The task is to find the biaxial strain in the (001) plane at which ZnCd3Se3S (Cm) has a density of 5.444 g/cm³, to within 0.010 g/cm³. I use Stillinger-Weber in LAMMPS for the runs. Only the following settings can be used for a run: 0, +1, +2 and +3 %.

Starting at +3 %, I get 5.253 g/cm³. At this point the result was too low. It is known that stretching a crystal usually lowers its density, so the next run used +2 % and gave 5.315 g/cm³.

A linear estimate from the last two runs puts the target near −0.1 %, so I run at 0 %, the closest setting available. It gives 5.446 g/cm³. That is within the tolerance, so the search stops here.